Target band gap: a search over crystals that contain phosphorus

Calculations with WC in FLEUR are run on 9 crystals that contain phosphorus, one after the other, until one has a band gap of 1.139 eV within 0.050 eV. Before these calculations, all structures had been relaxed with LDA. The mean atomic mass of each candidate is already known. It is listed below.

| candidate | structure | mean atomic mass (u) |
|---|---|---|
| TaReWAsP2 | Cm | 114.6 |
| AlB3P4 | P-43m | 22.9 |
| In4AsP3 | Pmm2 | 78.4 |
| BP | zinc blende | 20.9 |
| In3SbAsP | Imm2 | 95.4 |
| CsBa2PBr2 | P-6m2 | 99.7 |
| GaAlP2 | P-4m2 | 39.7 |
| TaNbP2 | P3m1 | 84.0 |
| InP | zinc blende | 72.9 |

For crystals that contain phosphorus, a higher mean atomic mass mostly goes with a smaller band gap. The choice of candidate follows this.

1. We start with TaNbP2, which gives 0.000 eV.
2. The value is below the target, so we pick a lower mean atomic mass. BP has 20.9 u and gives 1.120 eV.

This meets the target of 1.139 eV. The search ends here.